**Finding the share of Tl replaced by K that gives LiTlIBr (R3m) a target lattice parameter a**

This search asks at which share of Tl replaced by K the lattice parameter a of LiTlIBr (R3m) reaches 4.34 Å, within 0.01 Å. PBEsol calculations in VASP 6.6.1 answer it. A run is possible at 0, 33.3, 66.7 and 100 %, and at no setting in between or beyond.

Starting at 66.7 %, the calculation gives 4.31 Å. Since the value is too low and one run gives no direction, the next run goes to 0 %. It returns 4.25 Å.

The direction is wrong. A run on the opposite side, at 100 %, gives 4.34 Å. The target, 4.34 Å, is reached within the tolerance, and the search stops.

The table below gives each run in the sequence in which it took place.

```
share replaced (%)  a (Å)
66.7                 4.31
0                    4.25
100                  4.34
```